# Searching crystals of space group P4_2/nmc for a wanted band gap

The task: find, among 9 crystals of space group P4_2/nmc, one with a band gap of 1.08 eV, to within 0.09 eV. Each candidate is calculated separately with PBE+D3(BJ) in VASP. We already know the mean nearest-neighbour distance of every candidate from earlier calculations. Here they are.

<table>
<tr><th>candidate</th><th>mean nearest-neighbour distance (Å)</th></tr>
<tr><td>CdCl2</td><td>2.528</td></tr>
<tr><td>MnCl2</td><td>2.362</td></tr>
<tr><td>PbS2</td><td>2.552</td></tr>
<tr><td>ZrS2</td><td>2.540</td></tr>
<tr><td>HgI2</td><td>2.838</td></tr>
<tr><td>SnS2</td><td>2.428</td></tr>
<tr><td>ZrSe2</td><td>2.679</td></tr>
<tr><td>SiS2</td><td>2.153</td></tr>
<tr><td>ZnCl2</td><td>2.290</td></tr>
</table>

We use a trend from earlier results. In crystals of space group P4_2/nmc, the band gap is mostly smaller when the mean nearest-neighbour distance is larger.

We start with MnCl2. The result is 1.80 eV. Above the target. Next candidate: CdCl2, with a larger mean nearest-neighbour distance of 2.528 Å. Result: 2.65 eV. For CdCl2, the value moved the wrong way. The mean nearest-neighbour distance alone does not decide the result. We continue. Since the result is too high, we choose a crystal with a larger mean nearest-neighbour distance. This is HgI2, at 2.838 Å. Its result is 1.06 eV. This is the crystal we wanted. It took three runs.